## Point defects in crystals that contain lithium screened by defect formation energy

This search looked among 11 point defects in crystals that contain lithium for one with a defect formation energy of 3.4 eV, within 0.2 eV. Candidates were calculated one after another using PBE in the unnamed code.

For each candidate, the outward shift of the neighbours from earlier calculations is given here.

```json
[
  {"candidate": "LiHO", "crystal structure": "–", "defect": "Li vacancy, sheet, cell of 23 atoms", "mean outward shift of neighbours (Å)": 0.175},
  {"candidate": "LiTaO3", "crystal structure": "R3c", "defect": "Ta vacancy, cell of 39 atoms", "mean outward shift of neighbours (Å)": 0.279},
  {"candidate": "LiCo2O4", "crystal structure": "P2/m", "defect": "Li vacancy, cell of 27 atoms", "mean outward shift of neighbours (Å)": 0.042},
  {"candidate": "Li2MgZnAg4", "crystal structure": "R-3m", "defect": "Mg-on-Li antisite, cell of 32 atoms", "mean outward shift of neighbours (Å)": 0.026},
  {"candidate": "LiAg", "crystal structure": "P3m1", "defect": "Li vacancy (site 1 of 2), cell of 35 atoms", "mean outward shift of neighbours (Å)": -0.025},
  {"candidate": "Sr3LiSbO6", "crystal structure": "R-3c", "defect": "Li-on-Sr antisite, cell of 44 atoms", "mean outward shift of neighbours (Å)": 0.061},
  {"candidate": "Li2Zn2GaSb", "crystal structure": "Pm", "defect": "Ga-on-Sb antisite (next to 6 Li and 5 Zn), cell of 36 atoms", "mean outward shift of neighbours (Å)": -0.148},
  {"candidate": "LiAuS", "crystal structure": "Fddd", "defect": "Li vacancy, cell of 23 atoms", "mean outward shift of neighbours (Å)": 0.101},
  {"candidate": "Li2TiF6", "crystal structure": "P4_2/mnm", "defect": "F vacancy (site 2 of 2), cell of 35 atoms", "mean outward shift of neighbours (Å)": 0.296},
  {"candidate": "Li2Mg", "crystal structure": "Cmcm", "defect": "Li-on-Mg antisite, cell of 36 atoms", "mean outward shift of neighbours (Å)": -0.004},
  {"candidate": "Li4Nb3Mn3Te2O16", "crystal structure": "Cm", "defect": "O vacancy (site 2 of 12), cell of 27 atoms", "mean outward shift of neighbours (Å)": 0.086}
]
```

The choice of the next candidate was guided by earlier results for point defects in crystals that contain lithium: in these, a larger outward shift of the neighbours was mostly found together with a higher defect formation energy.

The search started from the Ta vacancy in LiTaO3, which gave 17.8 eV.

Being too high, this pointed to a crystal with a smaller outward shift of the neighbours. The choice was the Ga-on-Sb antisite in Li2Zn2GaSb, with -0.148 Å, and it gave 0.4 eV.

The straight line through the two latest results met the target at an outward shift of the neighbours of about -0.074 Å, and the Li vacancy in LiAg, at -0.025 Å, was the nearest candidate left. It gave 0.5 eV.

This was too low, so a crystal with a larger outward shift of the neighbours came next: the Li vacancy in LiCo2O4, with an outward shift of the neighbours of 0.042 Å. It gave 3.4 eV.

With this, the crystal matching 3.4 eV had been found, after four runs.